We look for a crystal among 10 point defects in crystals that contain antimony whose maximum gap near the Fermi level is 0.49 eV, within 0.03 eV. The maximum gap near the Fermi level is calculated with PBEsol, using Quantum ESPRESSO 7.5, for one candidate after the other. From earlier calculations, the candidates have the following values of change in volume per atom.

```
candidate   crystal structure                      defect  change in volume (%)
CoSbS                   P2_13                      25% Ni                   1.5
Y3Au3Sb4                I-43d                    16.7% Hg                   1.6
Ti2AlNi2Sb                R3m  Zr-doped, cell of 24 atoms                   1.6
Sc2Ni2BiSb                R3m                      25% Se                  -1.3
B4SbAs3                    Cm                    8.33% Si                  -0.6
Na3Sb                P6_3/mmc  Mg-doped, cell of 24 atoms                  -0.4
LiZn3SbO6                R-3c  Pt-doped, cell of 44 atoms                   2.5
BiSbO4                   Cmmm  Cl-doped, cell of 24 atoms                   2.4
Y2CoAgSb2                 R3m                      25% Pt                  -0.3
Ir2SbAsS2                P2_1  Te-doped, cell of 24 atoms                   0.3
```

We can narrow the search with a trend seen in earlier results for point defects in crystals that contain antimony: those with a larger change in volume per atom mostly also have a larger maximum gap near the Fermi level.

First, we calculate Sc2Ni2BiSb with 25% Se. The result is 0.24 eV.

Since the result is below the target, we look for a larger change in volume per atom. Y2CoAgSb2 with 25% Pt, at -0.3 %, gives 0.49 eV.

This crystal is the one we were looking for, so the search ends after two runs.